# Finding the biaxial strain in the (100) plane that gives AlGa3In2N6 (Cm) a chosen density

The question here is at which biaxial strain in the (100) plane the density of AlGa3In2N6 (Cm) reaches 5.92 g/cm³, within 0.01 g/cm³. I answered it with MACE-MPA-0+D3(BJ) calculations in MACE. The set of possible settings is -1.2, 0, +1.2 and +2.4 %, and no others can be run.

A first run is made at 0 %. It gives 6.10 g/cm³. So far the result is too high. Since stretching a crystal usually lowers its density, the next setting should be +1.2 %. The run with +1.2 % gives 6.01 g/cm³.

A linear estimate from the last two runs puts the target near +2.4 %. The closest setting I can use is +2.4 %. The result there is 5.92 g/cm³. The result matches 5.92 g/cm³ within the tolerance. So the search stops after three runs.

All runs are collected in the following table. They appear in the order in which they were done.

| strain (%) | density (g/cm³) |
|---|---|
| 0 | 6.10 |
| 1.2 | 6.01 |
| 2.4 | 5.92 |